This section determines the share of Ta replaced by Bi at which Ta2NbN3 (P-6) attains a lattice parameter a of 5.2839 Å, within 0.0090 Å, using PBE calculations carried out in the unnamed code. Calculations are available at 0, 8.33, 16.67 and 25 % and at no other settings.

A first calculation is made at 16.67 % and returns 5.3466 Å. This is too high. Since a single run does not show in which direction to move, a second run is made at 25 %. It gives 5.4104 Å. According to a straight line through the two most recent results, the target lies at about 8.5 %. Since the nearest setting available is 8.33 %, the next run is made there and gives 5.2834 Å. With this result inside the tolerance, the search stops here, having taken three runs.

The complete sequence of runs, as carried out, is summarised in the following table.

| share replaced (%) | a (Å) |
|---|---|
| 16.67 | 5.3466 |
| 25 | 5.4104 |
| 8.33 | 5.2834 |